PbS (rock salt): setting the strain normal to the plane by changing the biaxial strain in the (001) plane

This search looks for the biaxial strain in the (001) plane at which the strain normal to the plane of PbS (rock salt) comes to -0.31 %, within 0.03 %. Each run uses PET-OMat-S in UPET 0.3.1. Only the values -1.5, -0.75, +0.75 and +1.5 % can be sampled in the calculations.

We start at -1.5 %. The result is 0.36 %.

The last value was too high. It is known that a crystal that is stretched in a plane usually gets thinner across it. This points to +0.75 % as the next setting. The run gave -0.16 %.

A straight line through the last two runs reaches the target at about +1.40 %. The nearest available setting is +1.5 %, which gives -0.32 %.

This is within the tolerance of the target. The search ends here.